Calculations with revTPSS in VASP 6.6.1 are carried out on 13 crystals of four elements, one at a time, to find one with a band gap of 2.8 eV, within 0.1 eV.

The table below gives the known mean atomic mass of every candidate.

| candidate | structure | mean atomic mass (u) |
|---|---|---|
| PtGeTeS | R3m | 106.84 |
| Sr2NbAlO6 | Fm-3m | 39.11 |
| NbAlPb2O6 | Fm-3m | 63.03 |
| Li2TaNbO6 | R-3 | 38.37 |
| Sr2HfTiO6 | P4/mmm | 49.76 |
| CsGeI2Cl | Pmmm | 98.96 |
| NaLiSb2Se4 | Pmm2 | 73.67 |
| HfTiAsC | P3m1 | 78.32 |
| Cs2AgBiBr6 | Fm-3m | 106.21 |
| Sr2TiSnO6 | P4/mmm | 43.78 |
| Al3Ga3WO12 | R3 | 35.05 |
| SrCaSn2O6 | Fm-3m | 46.11 |
| NaLi2AgSe2 | P-4m2 | 50.45 |

The selection of candidates is guided by earlier results for crystals of four elements, in which a higher mean atomic mass mostly goes with a smaller band gap.

1. The first calculation is carried out for Sr2HfTiO6 and yields a band gap of 1.9 eV.
2. As the result is too low, a candidate with a lower mean atomic mass is taken next. For Al3Ga3WO12 (35.05 u), the calculation gives 3.0 eV.
3. From the last two results, a linear estimate indicates a mean atomic mass of approximately 37.72 u. The next candidate is therefore Li2TaNbO6 (38.37 u), with the result 2.8 eV.

This crystal is therefore the one sought, and the search ends after three runs.